Find one of 11 crystals that contain tungsten whose density is 10.804 g/cm³, within 0.300 g/cm³. You compute the candidates one after another using PBE in SIESTA.

For each candidate you already know the mean atomic mass, as listed here.

\begin{tabular}{lr}
\hline
candidate & mean atomic mass (u) \\
\hline
ZrWC (P3m1) & 95.69 \\
TiW2MoSi8 (P-1) & 61.35 \\
Zr3Ru2WSi3 (Amm2) & 82.66 \\
TaW3N4 (P-3m1) & 98.56 \\
Hf2RuWN4 (Pmmm) & 87.24 \\
ReW2O9 (P-3m1) & 58.16 \\
RuWN2 (P3m1) & 78.23 \\
WO2 (P4\_2/mnm) & 71.95 \\
NbWCN (Pmm2) & 75.69 \\
VWO5 (Amm2) & 44.97 \\
AgW (Cmmm) & 145.86 \\
\hline
\end{tabular}

The choice follows a trend from earlier results for crystals that contain tungsten. Where the mean atomic mass is higher, the density is mostly higher as well.

The first candidate is VWO5, and its density comes out as 5.847 g/cm³. To raise the value, you take Hf2RuWN4, with a higher mean atomic mass (87.24 u), and obtain 13.082 g/cm³. A linear estimate from the last two results points to a mean atomic mass near 73.93 u. The closest remaining candidate is NbWCN (75.69 u), which yields 11.616 g/cm³. A straight line through the last two results puts the target at a mean atomic mass of about 69.29 u. Of the candidates left, WO2 comes nearest with 71.95 u, and it gives 10.605 g/cm³. That matches the target of 10.804 g/cm³, and the search ends after four runs.